Which of the films that contain gallium has the wanted ionisation energy

Among 11 films that contain gallium, a crystal with an ionisation energy of 5.700 eV, within 0.050 eV, is sought. Each ionisation energy comes from a PBEsol calculation in Quantum ESPRESSO 7.5, done one candidate after another.

The table below lists the band gap of each candidate, taken from earlier calculations.

```
candidate          crystal structure                     film  band gap (eV)
Ga2AsN(010)                       Cm                    5.3 Å          1.167
GaSb(11-20)                 wurtzite                    8.6 Å          0.901
Al2GaP3(100)                   I-4m2                    5.8 Å          0.368
Ga3InP4(010)                      Cm                    9.8 Å          0.914
Ga2PN(100)                    Pmn2_1                    5.2 Å          1.519
Ga3AlN4(010)                      Cm                    7.9 Å          1.957
Al2GaSb3(11-20)                    –   9 Å, Sb at the surface          0.613
Al2Ga2SbAsP2(010)                 Cm                   10.0 Å          0.605
Sr3GaN3(0001)                 P6_3/m                    5.4 Å          0.834
Al3Ga2InN6(010)                   Cm                   14.4 Å          2.145
Al4Ga3In2N9(010)                   –  14 Å, In at the surface          0.308
```

Earlier results for films that contain gallium show that those with a larger band gap mostly have a higher ionisation energy, and this guides the choice.

Starting with Al3Ga2InN6(010), the ionisation energy comes out as 6.091 eV.

Too high. Next comes Ga2PN(100), whose band gap is smaller at 1.519 eV, and it gives 5.634 eV.

Since the result is too low, Ga3AlN4(010) is chosen for its larger band gap (1.957 eV). It gives 5.821 eV.

Across three runs, the search did not find the wanted crystal. Going by the results and the guiding rule, its band gap ought to be between 1.519 eV and 1.957 eV. None of the untried candidates is in that range. The closest result came from Ga2PN(100), at 5.634 eV.